At which shear strain between [001] and [010] does the band gap of Si7Ge3 (Cm) reach 0.44 eV, within 0.02 eV? We answer this with a series of optB86b-vdW calculations in VASP 6.6.1. All structures had previously been relaxed with LDA, a different method from the one used for the properties. Only the settings 0, +1.5, +3 and +4.5 % were available for the calculations, and any answer must be drawn from them.

We begin at 0 %, which yields 0.54 eV.

With the first run at a limit of the range and its value too high, the search could move in one direction only. It turned next to +1.5 %, and the result was 0.43 eV.

The result falls within the tolerance, which ends the search after two runs.